Out of 14 crystals that contain zinc, one with a minimum direct gap of 3.282 eV is wanted, within 0.100 eV. The minimum direct gap of each candidate is calculated separately, with PBEsol in CP2K 2026.2. All calculations used structures that had been relaxed beforehand with r2SCAN. The known mean atomic mass of all candidates is listed below.

| candidate | mean atomic mass (u) |
|---|---|
| ZnTe (P6_3mc) | 96.49 |
| MgZn4O5 (I-4m2) | 36.58 |
| ZnCd3SeS3 (Pm) | 72.22 |
| ZnF2 (rutile) | 34.46 |
| V2ZnO6 (C2/m) | 29.25 |
| ZnSe (P6_3mc) | 72.18 |
| Zn2CdTe3 (Cmc2_1) | 104.33 |
| ZnHgS2 (P3m1) | 82.52 |
| ZnGa2SnN4 (Pm) | 47.45 |
| Zn2SiSnO6 (P2_1/c) | 37.35 |
| CaZn2P2 (P-3m1) | 46.56 |
| ZnCdSi4O10 (Amm2) | 28.13 |
| InGaZnO4 (R3m) | 44.85 |
| ZnAg2O4 (I4_1/a) | 49.30 |

Since earlier results for crystals that contain zinc mostly pair a higher mean atomic mass with a smaller minimum direct gap, the mean atomic mass of each candidate serves as a guide to its minimum direct gap.

The search begins with ZnGa2SnN4. Its minimum direct gap is 0.276 eV.

That is too low. A candidate with a lower mean atomic mass is needed, so ZnCdSi4O10 (28.13 u) comes next and gives 3.312 eV.

That value is close enough to 3.282 eV, so this crystal is the one sought, found after two runs.